### Finding the pressure at which InBN2 (R3m) reaches a target mean nearest-neighbour distance

We want the pressure at which InBN2 (R3m) has a mean nearest-neighbour distance of 1.706 Å. A tolerance of 0.001 Å is allowed. The runs use AM05 in SIESTA. Only 0, 2.5, 5 and 10 GPa can be used as settings.

We start at 0 GPa. The result is 1.712 Å. The current result is too high. We know that pressure usually brings the atoms closer together. So we move to 5 GPa. The result there is 1.701 Å. A straight line through the last two runs reaches the target at about 2.7 GPa. The nearest available setting is 2.5 GPa. It gives 1.706 Å. That is close enough to 1.706 Å. We stop here.